# Tuning the minimum direct gap of GaInN2 (R3m) by strain along [0001] under uniaxial stress

The aim is to find the strain along [0001] under uniaxial stress at which GaInN2 (R3m) has a minimum direct gap of 1.33 eV to within 0.01 eV. Each run is an HSE06 calculation in VASP. Structure relaxation had been done beforehand with PBEsol. Runs are restricted to -0.5, 0, +0.5 and +1 %, with no intermediate settings possible.

We start at 0 % and obtain 1.30 eV. The value is below the target. To see the direction of change, the next run is at +0.5 %, which gives 1.27 eV.

A straight line through the last two runs reaches the target at about −0.50 %. The nearest available setting is −0.5 %, which gives 1.33 eV. This is within the tolerance, so the search ends after three runs.